We want an electron affinity of 3.207 eV for SnS (single layer), within 0.004 eV. The setting to change is the biaxial strain in its plane. All runs are PBEsol calculations in GPAW. We can only run the calculation at -0.75, 0, +0.75 and +1.5 %. No other settings are available.

At 0 %, the first run gives 3.219 eV. This is too high. One run does not show which way to go, so we try +0.75 %. It gives 3.239 eV. By a straight line through the last two runs, the target lies near -0.45 %. The nearest setting is -0.75 %. It yields 3.199 eV. There is no setting between -0.75 % and 0 %. The target, 3.207 eV, falls between their results, but neither is close enough. The best we can do is -0.75 %, which gives 3.199 eV. If the value changed linearly between the two, it would reach the target at about -0.45 %.